Suppose we need a crystal with a longitudinal speed of sound of 6.34 km/s, within 0.10 km/s, from a set of 13 crystals of space group R-3. Calculations with SevenNet-l3i5 in SevenNet 0.13.0 are done for one candidate after another.

The candidates and their known mean atomic mass are these:

```
candidate  mean atomic mass (u)
Lu3AlO6                      65
WSe3O12                      38
MgRuO3                       35
CdPtCl6                      65
W3SeO12                      51
Li2TaNbS6                    48
CaSnBi2O6                    67
HfMnO3                       56
Lu2CdSiO6                    59
Lu2ScAlO6                    52
AlGaS3                       39
InSbF6                       44
La2AlBiO6                    61
```

In earlier results for crystals of space group R-3, the mean atomic mass and the longitudinal speed of sound mostly move in opposite directions, those with a higher mean atomic mass having a lower longitudinal speed of sound. We follow this trend in choosing.

For Lu2CdSiO6, the first candidate, the result is 5.03 km/s. The result is too low. Following the rule of thumb, we pick Li2TaNbS6, which has a lower mean atomic mass of 48 u, and obtain 4.81 km/s. Here the rule of thumb fails: Li2TaNbS6 lies further from the target, which shows that the mean atomic mass is not the only factor. Since the result is too low, we move to MgRuO3, whose mean atomic mass of 35 u is lower. Its result is 6.35 km/s. This is the crystal that was sought, so the search ends here.